# The lattice parameter a across crystals with the rock-salt structure and the search for a match

Our target is a lattice parameter a of 4.537 Å, within 0.070 Å, among 11 crystals with the rock-salt structure. Candidates are calculated one at a time with MS2 in VASP 6.6.1.

The mean atomic mass is already known for every candidate and is listed below.

```
candidate	mean atomic mass (u)
GeSe	75.80
TaGe	126.79
TiN	30.94
ScN	29.48
TaO	98.47
SnSb	120.23
TaN	97.48
GaN	41.87
AlAs	50.95
AgF	63.43
LaTe	133.25
```

Among crystals with the rock-salt structure, a higher mean atomic mass has mostly gone together with a larger lattice parameter a in earlier results. This trend guides which candidate we try next.

Calculating AgF first, we find a lattice parameter a of 4.912 Å. Since the value is too high, the next candidate should have a lower mean atomic mass. We chose AlAs, with 50.95 u, and found 5.237 Å. Contrary to the rule of thumb, AlAs takes us further from the target. The mean atomic mass evidently does not decide everything, and the search goes on. Being above the target, this calls for a candidate with a lower mean atomic mass. ScN, at 29.48 u, gives 4.499 Å. This meets the target of 4.537 Å within the tolerance, so the search ends with this crystal.